This section determines the biaxial strain in the (001) plane required for K3TaO8 (I-42m) to reach a volume per atom of 14.850 Å³ within 0.030 Å³. All runs were performed in VASP at the PBEsol level. The runs are restricted to the settings -1.6, -0.8, 0, +0.8 and +1.6 %.

At +1.6 %, the first calculation yielded 15.312 Å³.
As the result is too high and stretching a crystal usually gives it more volume, the search was moved accordingly. With 0 %, 14.986 Å³ was obtained.
Joining the last two results by a straight line puts the target at roughly −0.67 %. At −0.8 %, the nearest available setting, the result was 14.837 Å³.
With 14.837 Å³ at −0.8 %, the target is met, and the search ends after three runs.